Crystals that contain copper: search by minimum optical phonon frequency

We search 12 crystals that contain copper for a minimum optical phonon frequency of 72.43 cm⁻¹ within 2.00 cm⁻¹, running PET-OMat-S in UPET 0.3.1 for one candidate after another.

Known values of bulk modulus from earlier calculations are collected here for all candidates.

| candidate | structure | bulk modulus (GPa) |
|---|---|---|
| CuAuBiSb | P3m1 | 74 |
| CoNiCu2 | Cmmm | 169 |
| MgCuP | P6_3/mmc | 88 |
| CuPtIr | P3m1 | 233 |
| NiCu2Ag | P-3m1 | 136 |
| NiCu5Sn2 | Pmm2 | 115 |
| AlIn2Cu3O6 | C2/m | 136 |
| CoCu3 | Cu3Au type | 150 |
| Sr2CrCuO4 | P4/mmm | 105 |
| Ni2Cu2Rh | I4/mmm | 181 |
| LiGa2CuTe4 | I-42m | 37 |
| AlCoCu2 | R-3m | 139 |

For crystals that contain copper, earlier results link a higher bulk modulus to a higher minimum optical phonon frequency in most cases. This trend guides which candidate is tried next. Starting with LiGa2CuTe4, we obtain a minimum optical phonon frequency of 52.34 cm⁻¹. Since the value is too low, we choose CuAuBiSb, whose bulk modulus is higher at 74 GPa. The result is 53.55 cm⁻¹. Too low. The next candidate, NiCu5Sn2, has a higher bulk modulus of 115 GPa and gives 76.71 cm⁻¹. A straight line through the two latest results suggests a bulk modulus of about 107 GPa. The next run is for Sr2CrCuO4, at 105 GPa, and gives 115.18 cm⁻¹. This runs against the rule of thumb. The result for Sr2CrCuO4 lies further from the target, so the bulk modulus does not tell the whole story. Since the value is too high, we choose MgCuP, whose bulk modulus is lower at 88 GPa. The result is 71.24 cm⁻¹. This is the crystal the search was looking for.